This section determines the biaxial strain in the (100) plane at which Zr3Hf3Al2N2 (Amm2) attains a density of 8.384 g/cm³, with a tolerance of 0.020 g/cm³. All runs use PET-OMat-S in UPET 0.3.1. The settings open to calculation are 0, +1.2, +2.4 and +3.6 %.

Starting at +3.6 %, we obtain 8.259 g/cm³.

The current value is too low. Since stretching a crystal usually lowers its density, the setting should move accordingly. The next run uses +2.4 %. Its value is 8.370 g/cm³.

With this result the target is met within the tolerance. In total the search took two runs.